Finding the pressure that gives WO3 (P4/ncc) its wanted maximum zone-centre phonon frequency without LO shift

This search targets a maximum zone-centre phonon frequency without LO shift of 1087.8 cm⁻¹, within 2.0 cm⁻¹, for WO3 (P4/ncc). The variable is the pressure, and vdW-DF-C09 calculations in SIESTA supply each value. Only the settings 0, 2, 4 and 8 GPa enter the calculations, so the answer must come from among them.

A first run at 0 GPa returns 1052.8 cm⁻¹. The initial run, at the extreme setting, undershoots. Since nothing lies further out, the search continues inward with 4 GPa, which returns 1071.7 cm⁻¹. The linear estimate from the last two runs points to about 7.4 GPa. We run the nearest available setting, 8 GPa, and obtain 1089.0 cm⁻¹. This meets the target of 1087.8 cm⁻¹ within the tolerance, so no further runs are needed.